The question is at which strain along [11-20] under uniaxial stress the uniaxial stress of TiSn2Se4S2 (P3m1) reaches 1.4 GPa, within 0.2 GPa. This is answered by calculations with LDA in CP2K. It should be kept in mind that calculations are possible at -2, -1, +1 and +2 % and at no other settings.

Starting at +1 %, the result is 1.1 GPa.

The value so far is too low. Since more stretching needs more tensile stress, the next run uses +2 %, which gives 2.0 GPa. Between the adjacent settings +1 % and +2 %, the result passes through the target of 1.4 GPa, but both values miss it by more than the tolerance. The best available setting is therefore +1 %, with 1.1 GPa. A linear estimate puts the crossing at about +1.3 %.